Our question concerns Ni7IrSi8 (Cm): which pressure yields a mean nearest-neighbour distance of 2.302 Å within 0.001 Å? We proceed by running PW91 calculations in SIESTA 5.4.2. Since calculations could be done at 0, 2, 4 and 6 GPa only, the question must be answered among these values.

A first calculation at 0 GPa yields 2.316 Å. With the value too high, the relevant fact is that pressure usually brings the atoms closer together. Accordingly the next run uses 4 GPa, giving 2.302 Å. We have thus reached 2.302 Å within the tolerance, and the search finishes here.